We want the pressure at which the volume per atom of Pd (fcc) comes to 14.452 Å³, give or take 0.020 Å³, and we are finding it with MEAM in LAMMPS 22 Jul 2025. For now, the set of settings we can run is limited to 0, 1.5, 3, 4.5 and 6 GPa.

The first run, at 0 GPa, gives 14.705 Å³. So far the result is too high. Since pressure lowers the volume per atom, we moved to 1.5 GPa next, and that gave 14.595 Å³.

Drawing a straight line through the last two results puts the target near 3.5 GPa. We ran the closest available setting, 3 GPa, and got 14.491 Å³. The value moved toward the target but fell short, so the next run is further along, at 4.5 GPa, giving 14.391 Å³. No setting meets the tolerance. The neighbours 3 GPa and 4.5 GPa bracket the target of 14.452 Å³, with 3 GPa nearer at 14.491 Å³. Drawing a straight line between their results, we would expect 14.452 Å³ at about 3.6 GPa.